We want a crystal with a band gap of 0.365 eV, give or take 0.080 eV, from a set of 12 films that contain aluminium. Each candidate gets its own PBE calculation in GPAW. Earlier calculations give the mean nearest-neighbour distance for each candidate:

```
candidate,crystal structure,film,mean nearest-neighbour distance (Å)
Al2O3(10-11),R-3c,6.0 Å,1.8309
Al2AsP(010),Cm,6.0 Å,2.3850
AlCu(110),P4/mmm,6.2 Å,2.5999
AlIn(101),P4/mmm,7.7 Å,2.9848
Al2Ga2InAs5(010),Cm,4.1 Å,2.4510
AlGa3Bi2As2(010),Cm,8.6 Å,2.5588
AlIn5N6(10-10),P31m,15.8 Å,2.0484
AlGa2As3(100),Imm2,8.1 Å,2.4714
CaAl2Ge2(11-20),P-3m1,8.4 Å,2.6314
Al2Cu(110),–,"8 Å, Al at the surface",2.5187
Al3As2P(11-20),P3m1,4.0 Å,2.3669
YScAlN3(100),C2/m,9.6 Å,2.0310
```

The choice is guided by earlier results for films that contain aluminium. There, crystals with a larger mean nearest-neighbour distance mostly had a smaller band gap.

We start with AlGa3Bi2As2(010) and get 0.759 eV.

That is too high, so next is a crystal with a larger mean nearest-neighbour distance. This is CaAl2Ge2(11-20), at 2.6314 Å, and it gives 0.351 eV.

So the answer is CaAl2Ge2(11-20), with 0.351 eV against a target of 0.365 eV.